Target: a density of 5.423 g/cm³ for Zn2SeS (P-4m2), within 0.030 g/cm³. Setting: share of S replaced by Te. Method: PBE+D3 in CP2K. For this, the options are 0, 33.3, 66.7 and 100 %, with nothing outside that list.

The first run, at 66.7 %, gives 5.245 g/cm³. The value is too low so far. One run is not enough to tell which direction helps, so we try 100 % next, which gives 5.425 g/cm³. This is close enough to 5.423 g/cm³, and the search ends. To hit 5.423 g/cm³ exactly, interpolation between the runs suggests about 99.6 %.